The share of Ga replaced by Al needed for a set lattice parameter a of Ga2TeSe (single layer)

Search over share of Ga replaced by Al for Ga2TeSe (single layer), target lattice parameter a 3.9014 Å within 0.0003 Å, using PBEsol in VASP. Runs are possible only at 0, 12.5, 62.5, 87.5 and 100 %.

First run at 0 %: 3.9022 Å.

With the first run at an end of the range and its value too high, only one direction is left. Running 62.5 % gives 3.8982 Å.

A straight line through the last two runs reaches the target near 12 %. The nearest available setting is 12.5 %, which gives 3.9014 Å.

This meets the target: 12.5 %, with 3.9014 Å, after three runs.